Searching among crystals that contain tin for a crystal with a chosen elastic constant C11

Target for this search: an elastic constant C11 of 221.8 GPa, within 8.0 GPa, among 10 crystals that contain tin. Candidates are calculated in turn with MACE-MPA-0 in MACE. Listed here is volume per atom for the candidates, as found in earlier calculations.

```
candidate     structure  volume per atom (Å³)
MnAgPtSn          F-43m                  17.4
BaAl2SnO6        P4/mmm                  11.3
Ni3Cu3Sn2         P-6m2                  13.6
InNi6Sn           P-6m2                  13.0
V7GeSnC7           P3m1                  12.4
AuPd2SnSb          P3m1                  20.3
Si7SnC8            P3m1                  11.2
LiInSn     half-Heusler                  25.8
Ca2SnPbO6        P4/mmm                  14.4
SrNb2SnO6        P4/mmm                  13.7
```

Guiding the choice is a rule from earlier results for crystals that contain tin: as volume per atom rises, elastic constant C11 mostly falls.

1. The first candidate is Ni3Cu3Sn2, with an elastic constant C11 of 185.8 GPa.
2. Too low. Next is V7GeSnC7, whose volume per atom of 12.4 Å³ is smaller, with a result of 216.3 GPa.

Being within the tolerance, this crystal concludes the search.